To find a crystal with an ionisation energy of 5.0 eV, within 0.1 eV, among 14 single layers, we calculate the ionisation energy of the candidates one by one, with PBEsol+D3(BJ) in GPAW. Before these calculations, the structures had been relaxed with a different method, PBE+D3(BJ). Before choosing, we list the band gap of each candidate, which earlier calculations have already provided.

<table>
<tr><th>candidate</th><th>band gap (eV)</th></tr>
<tr><td>Cd2HgCl6</td><td>2.9</td></tr>
<tr><td>Sb2Te3</td><td>0.8</td></tr>
<tr><td>CdI2</td><td>2.6</td></tr>
<tr><td>Li4I2O</td><td>4.5</td></tr>
<tr><td>GaTe</td><td>1.5</td></tr>
<tr><td>LiIO4</td><td>2.7</td></tr>
<tr><td>GeAsSe</td><td>1.9</td></tr>
<tr><td>LiBiBr4</td><td>2.4</td></tr>
<tr><td>Bi2Sb4Te3Se6</td><td>0.8</td></tr>
<tr><td>SnO</td><td>3.0</td></tr>
<tr><td>CaCdCl4</td><td>4.0</td></tr>
<tr><td>Sb2Te2O</td><td>0.9</td></tr>
<tr><td>Bi2BrClO2</td><td>2.4</td></tr>
<tr><td>Bi2Sb4Te6Se3</td><td>0.8</td></tr>
</table>

In earlier results for single layers, the band gap and the ionisation energy mostly rise together: a larger band gap tends to come with a higher ionisation energy. This informs which candidate we take. For Sb2Te2O, the first candidate, the ionisation energy is 4.5 eV. Since the value is too low, we pick a candidate with a larger band gap. That is GaTe, at 1.5 eV, which yields 5.1 eV. The search is complete after two runs, since this crystal meets the requirement.